The share of Sb replaced by As at which the volume per atom of AlGa3Sb4 (Amm2) comes to 29.7 Å³, within 0.3 Å³, is sought. Calculations were performed with MACE-MPA-0 in MACE. No settings other than 0, 25, 50, 75 and 100 % were considered in the calculations.

A first run is made at 75 %. It gives 25.1 Å³.

The value is too low. Since one run does not show which way to go, a second run is made at 25 %. It gives 28.4 Å³.

By a linear estimate from the last two runs, the target lies at about 5 %. The run is made at the nearest available setting, 0 %, and gives 29.8 Å³.

This value lies within the tolerance, so the search was concluded after three runs.